## The biaxial strain in the (001) plane at which WMo2N3 (Cmc2_1) reaches a set volume per atom

At which biaxial strain in the (001) plane does the volume per atom of WMo2N3 (Cmc2_1) come to 10.05 Å³, within 0.02 Å³? The search answers this with PBEsol calculations in VASP 6.6.1. Calculations are available only at -0.75, 0, +0.75 and +1.5 %.

A first calculation at 0 % yields 9.86 Å³. A result that is too low calls for a change of setting. The change is chosen because stretching a crystal usually gives it more volume. +0.75 % is taken next. It yields 9.96 Å³. A linear estimate from the last two runs puts the target near +1.42 %. The closest setting that can be used is +1.5 %. The run there gives 10.06 Å³. The target of 10.05 Å³ is reached within the tolerance. The search ends after three runs.